Which of 14 crystals of four elements has a minimum direct gap of 4.0 eV, within 0.1 eV? Candidates are calculated one by one, using HSE06 in VASP 6.6.1. Before these calculations, all structures had been relaxed using PBEsol. The following table gives the known mean atomic mass for every candidate.

```
candidate   structure  mean atomic mass (u)
ZrCdAu6Se6         R3                 132.8
LaCN2Cl        P2_1/m                  42.9
ScAl2GaN4          Cm                  28.1
K2NaRhF6        Fm-3m                  31.8
InSbTe2Se          Cm                 114.2
Ti4Pb2O9F2       C2/m                  46.3
Cu5PS4Cl2        Amm2                  45.7
Li2BiSbO6          R3                  44.1
AlAgSeS            Cc                  61.5
Sc2GeTe3Se       Imm2                  89.2
Cs2YAgCl6      P4/mmm                  67.5
Cs2CdPbCl6      Fm-3m                  79.8
ScAl2Ga3N6       P3m1                  32.7
TiGe2SnO8        Cmmm                  36.7
```

For crystals of four elements, previous results indicate that the minimum direct gap is mostly smaller where the mean atomic mass is higher. The choice of the next candidate follows this trend.

First candidate: ScAl2GaN4, giving a minimum direct gap of 4.6 eV. Being too high, this points towards a higher mean atomic mass. The candidate Li2BiSbO6, with a mean atomic mass of 44.1 u, gives 3.3 eV. From the last two results, a linear estimate puts the target at a mean atomic mass of roughly 35.5 u. Among those left, TiGe2SnO8 is nearest with 36.7 u. It yielded 3.8 eV. The straight line through the two latest results meets the target at a mean atomic mass of about 33.7 u. Among the remaining crystals ScAl2Ga3N6, with 32.7 u, is closest, and its result is 3.9 eV. This crystal meets the requirement, and no further candidates need checking.